Which biaxial strain in the (0001) plane gives ZnCdAsI (R3m) a mean nearest-neighbour distance of 2.5043 Å? We accept results within 0.0020 Å. The calculations use UPET with PET-OMAD-S. The choice is limited to -3, -2, -1 and 0 %. A run at a setting in between is not possible.

The first setting is 0 %. It gives 2.5258 Å.

The last run gives a value that is too high. The next setting follows from the fact that stretching a crystal usually moves its atoms apart. It is −2 %, and it gives 2.5051 Å. It is within the tolerance. So two runs were enough to reach the target.